Finding the right shear strain between [100] and [010] for a chosen mean nearest-neighbour distance in Co2NiPtSi4 (Pm)

At which shear strain between [100] and [010] does the mean nearest-neighbour distance of Co2NiPtSi4 (Pm) reach 2.2953 Å, to within 0.0010 Å? Calculations with PBE in VASP 6.6.1 can answer that. Runs are possible at 0, +2.25, +4.5 and +6.75 %, and at no other settings.

A first calculation is made at +4.5 %. It returns 2.2918 Å. Too low, then. To learn which way the value moves, a second calculation at 0 % follows, and it yields 2.3022 Å.

A straight line through the last two runs reaches the target at about +3.0 %. The nearest available setting is +2.25 %, which gives 2.2974 Å. No available setting hits the target. Between the neighbouring settings +2.25 % and +4.5 %, the results bracket 2.2953 Å without either being close enough. Of the pair, +2.25 % comes nearest, at 2.2974 Å. Drawing a straight line between the two results suggests the target would be met at about +3.1 %.